### Volume per atom of Sn2PI (Pmc2_1) as a function of biaxial strain in the (100) plane

Goal: the biaxial strain in the (100) plane where Sn2PI (Pmc2_1)'s volume per atom comes to 30.91 Å³, within 0.04 Å³. Calculations are done with rev-vdW-DF2 in VASP 6.6.1. We can run the calculation at -2.25, -1.5, -0.75 and 0 % only.

The first run is at 0 %. It gives 31.19 Å³.

The result is too high. Recall that stretching a crystal usually gives it more volume. We therefore try -0.75 % and get 30.91 Å³.

That is close enough. The search took two runs.